There are 13 crystals that contain silicon to choose from, and the goal is a band gap of 3.7 eV within 0.2 eV. Candidates are calculated in turn with rSCAN in VASP 6.6.1. All geometries come from an earlier relaxation with PBE. Here is the mean atomic mass for all candidates, which was known beforehand.

```
candidate     structure  mean atomic mass (u)
SiO2                I-4                 20.03
HfSiGeO6             P2                 41.69
Ti6Si2B           P-62m                 39.35
Ta2SiGe            Pmmm                115.65
SiGeO4             P6_3                 27.45
SiGe3              P3m1                 61.49
MgIn2Cd2SiO8         Cm                 45.35
HfPdSi             Pnma                104.33
Ga2SiO5            Pnma                 30.94
MoSi2            P6_222                 50.71
NiPtIr2Si4           Pm                 93.82
ZrSiO4            F-43m                 30.55
CoWSi              Amm2                 90.29
```

Earlier results for crystals that contain silicon show that those with a higher mean atomic mass mostly have a smaller band gap. That guides the choice of the next candidate. Starting with MoSi2, the calculated band gap is 0.1 eV. The last result lies below the target. Going to a lower mean atomic mass, the choice is SiO2 with 20.03 u, giving 6.3 eV. A linear estimate from the last two points places the target near a mean atomic mass of 32.90 u. The nearest candidate left is Ga2SiO5 (30.94 u), which gives 3.8 eV. That result is within the tolerance of the target, so this is the crystal the search was after.